**Finding a crystal with the wanted elastic constant C11 among crystals that contain arsenic**

Which of 9 crystals that contain arsenic has an elastic constant C11 of 156.45 GPa, within 3.00 GPa? We calculate the elastic constant C11 one candidate at a time with r2SCAN+D3(BJ)-ATM in the unnamed code.

For each candidate, the volume per atom from earlier calculations is as follows.

| candidate | structure | volume per atom (Å³) |
|---|---|---|
| In4SbAs3 | P-43m | 29.768 |
| InAs | zinc blende | 28.160 |
| Ga2SbAs | P3m1 | 25.484 |
| Al2SbAs | P3m1 | 25.786 |
| AlAs | wurtzite | 22.642 |
| Al3Sb2As | P3m1 | 26.887 |
| Al3AsP2 | P3m1 | 21.085 |
| GaAlAs2 | P-4m2 | 22.576 |
| Ga3Sb2As | I-4m2 | 26.414 |

In earlier results for crystals that contain arsenic, the ones whose volume per atom is larger mostly have an elastic constant C11 that is lower, so the volume per atom is a useful guide here.

The first candidate is Ga3Sb2As, and its elastic constant C11 comes out as 118.24 GPa.

Too low a value calls for a smaller volume per atom. The candidate GaAlAs2, with 22.576 Å³, is calculated next and gives 147.31 GPa.

The linear estimate from the last two results is a volume per atom of about 21.369 Å³. We take Al3AsP2, at 21.085 Å³ the nearest one left, and get 163.12 GPa.

The search stops here without a match. Going by the results so far and the rule that guided the search, the crystal we are after should have a volume per atom between 21.085 Å³ and 22.576 Å³, but none of the candidates not yet tried falls in that range. The closest result came from Al3AsP2, at 163.12 GPa. This took three runs in total.